Among 13 single layers, the workflow searches for one with an electron affinity of 4.888 eV within 0.050 eV. The electron affinity is obtained from PBE calculations in VASP 6.6.1, one candidate at a time.

The table below lists the band gap of each candidate, taken from earlier calculations.

| candidate | band gap (eV) |
|---|---|
| Mo3Se2S4 | 1.59 |
| Pb3BrCl5 | 3.02 |
| HfS3 | 1.16 |
| PbBrCl | 2.90 |
| Zr2TiSe2S4 | 0.42 |
| NiBr2 | 0.81 |
| NiI2 | 0.37 |
| MgSnI6 | 1.05 |
| YGeSbSe4 | 1.25 |
| LiGaBr4 | 2.12 |
| Ge4TeSe2S | 1.11 |
| LiSbSe2 | 0.00 |
| HfPtSe4 | 0.96 |

Among single layers, a larger band gap has mostly gone with a smaller electron affinity in earlier results. This trend guides the choice of candidates.

For the first candidate, Ge4TeSe2S, the calculation gives 3.362 eV. To bring the value up, the next candidate should have a smaller band gap. The choice is NiI2, at 0.37 eV, which gives 4.896 eV. With this result inside the tolerance, the crystal is identified, and the workflow stops after two runs.